The question now is which of 11 crystals that contain sodium has a band gap of 4.4 eV, to within 0.3 eV. I calculate the band gap with LDA in VASP 6.6.1, one candidate at a time. Before these calculations, the structures had been relaxed with another method, namely r2SCAN. I already know the mean atomic mass of all candidates. Here it is:

```
candidate     structure  mean atomic mass (u)
Na2La2Si3O10     I4/mmm                  33.4
Na2PtC2           P-3m1                  53.0
Na3PO4             Pnma                  20.5
NaCdSb             Pnma                  85.7
NaBrO3            P2_13                  30.2
NaMgF3             Cmcm                  20.9
Rb2NaAlF6         Fm-3m                  33.5
NaTi2BiO6            R3                  42.4
NaSiPb         P6_3/mmc                  86.1
KNa3Te2O6           P-3                  38.3
K3NaTe2O6           P-3                  41.0
```

Within crystals that contain sodium, earlier results point to a trend: the mean atomic mass and the band gap mostly move in opposite directions. I choose the next candidate with this in mind.

To begin, I calculate NaTi2BiO6 and obtain a band gap of 2.7 eV.

Since the value lies below the target, I choose a crystal with a lower mean atomic mass. This is NaBrO3 (30.2 u), which gives 4.5 eV.

That meets the target 4.4 eV within the tolerance, so the search ends with this crystal.